## Matching a target minimum direct gap among crystals that contain gallium

This brief searches 13 crystals that contain gallium for one whose minimum direct gap is 2.89 eV, to within 0.10 eV. Each candidate is calculated in turn with r2SCAN+rVV10, using VASP 6.6.1. These calculations start from structures that had already been relaxed with PBEsol. The known values of the mean atomic mass for all candidates are as follows.

| candidate | mean atomic mass (u) |
|---|---|
| Al3Ga2N5 (R3m) | 29 |
| SrLaGaO4 (I4mm) | 51 |
| GaCuTeS (R3m) | 73 |
| GaCuSe2 (I-42d) | 73 |
| Sc2AlGa2N5 (R3m) | 33 |
| ScGa2InO6 (R3) | 40 |
| InGaZnO4 (R3m) | 45 |
| Ga5As3P2 (R3m) | 64 |
| Y2Sc2GaN5 (R3m) | 41 |
| Al3Ga2InSb6 (Cm) | 89 |
| MgGa4CdO8 (F-43m) | 39 |
| GaAlSb2 (I-42d) | 85 |
| AlGa4As5 (I-4) | 68 |

Earlier results indicate that, for crystals that contain gallium, the minimum direct gap is mostly smaller where the mean atomic mass is higher. The choice of candidates follows this pattern. The search begins with GaCuSe2. Its minimum direct gap is 0.55 eV. The result lies below the target. The next candidate therefore has a lower mean atomic mass: Al3Ga2N5, at 29 u, which gives 3.35 eV. This is too high, so a crystal with a higher mean atomic mass is tried next: MgGa4CdO8, whose mean atomic mass is 39 u. It gives 2.88 eV. With this result, the search has found its crystal after three runs.